Task: among 12 crystals that contain oxygen, find one with a band gap of 5.25 eV ± 0.20 eV. Each candidate is calculated separately with BEEF-vdW in VASP 6.6.1. Table: formation energy of each candidate, from earlier calculations.

```json
[
  {"candidate": "TaVO5", "structure": "P-1", "formation energy (eV/atom)": -2.535},
  {"candidate": "Sb2SeO2", "structure": "I4/mmm", "formation energy (eV/atom)": -0.889},
  {"candidate": "HfSiO4", "structure": "I4_1/amd", "formation energy (eV/atom)": -3.235},
  {"candidate": "SrNi2O3", "structure": "Cmmm", "formation energy (eV/atom)": -1.468},
  {"candidate": "BaBiAsO6", "structure": "P312", "formation energy (eV/atom)": -1.592},
  {"candidate": "CaBiAsO6", "structure": "P312", "formation energy (eV/atom)": -1.573},
  {"candidate": "ScTaPb2O6", "structure": "Fm-3m", "formation energy (eV/atom)": -2.433},
  {"candidate": "Sr2SiO4", "structure": "I4/mmm", "formation energy (eV/atom)": -2.860},
  {"candidate": "Hf2O", "structure": "CdI2 type", "formation energy (eV/atom)": -1.723},
  {"candidate": "Ca2ScTaO6", "structure": "Fm-3m", "formation energy (eV/atom)": -3.167},
  {"candidate": "WO2", "structure": "fluorite", "formation energy (eV/atom)": -1.344},
  {"candidate": "As2SeO2", "structure": "I4/mmm", "formation energy (eV/atom)": -0.459}
]
```

The formation energy serves as a guide here, since earlier results for crystals that contain oxygen show that a higher formation energy mostly comes with a smaller band gap.

1. The first candidate is Sr2SiO4, with a band gap of 4.20 eV.
2. Too low, so next comes a crystal with a lower formation energy: HfSiO4, at -3.235 eV/atom. It gives 5.35 eV.

This crystal matches the target value 5.25 eV, so the search stops after two runs.